# Finding a crystal with a given effective electron mass among crystals that contain tin

Which of 9 crystals that contain tin has an effective electron mass of 0.304 mₑ, within 0.008 mₑ? To find out, we calculate the effective electron mass with SCAN in GPAW for one candidate after another.

Earlier calculations provide the band gap for all candidates. They are collected here.

| candidate | structure | band gap (eV) |
|---|---|---|
| HfSnO3 | cubic perovskite | 2.12 |
| SiSn | zinc blende | 0.74 |
| MgSn2SeS2 | I4/mmm | 0.70 |
| SnC | zinc blende | 0.93 |
| CsSnBr3 | cubic perovskite | 0.67 |
| SnSiO4 | Cmmm | 3.09 |
| SnSiO4 | F-43m | 3.82 |
| Si2Sn2SO7 | Cm | 1.58 |
| SiSn3O8 | R-3 | 2.14 |

For crystals that contain tin, earlier results suggest that a larger band gap usually comes with a larger effective electron mass, and the search follows this.

We start with HfSnO3. Its effective electron mass is 0.264 mₑ. Too low. Moving to a larger band gap, the search takes SiSn3O8, at 2.14 eV, which returns 0.214 mₑ. The rule of thumb fails for SiSn3O8, whose result lies further from the target. So the band gap is not the only thing that counts. We continue the search. Since the value falls short of the target, SnSiO4 (Cmmm) was taken next because of its larger band gap of 3.09 eV. The result is 0.298 mₑ. The search therefore ends with this crystal.